To establish the strain along [001] under uniaxial stress at which the band gap of Al2InN3 (Cmc2_1) equaled 1.904 eV to within 0.007 eV, a series of r2SCAN calculations was run in VASP. Only the settings -1.5, -0.75, 0, +0.75 and +1.5 % were available for the calculations.

The starting point was −1.5 %, with a result of 2.041 eV. An extreme setting was used first, and its result was too high. This left settings on one side only. Of these, 0 % was calculated next, with a result of 1.978 eV.

A linear estimate from the last two runs placed the target near +1.76 %. The run at +1.5 %, the closest available setting, yielded 1.908 eV. This value fell within the tolerance, so the search was concluded after three runs.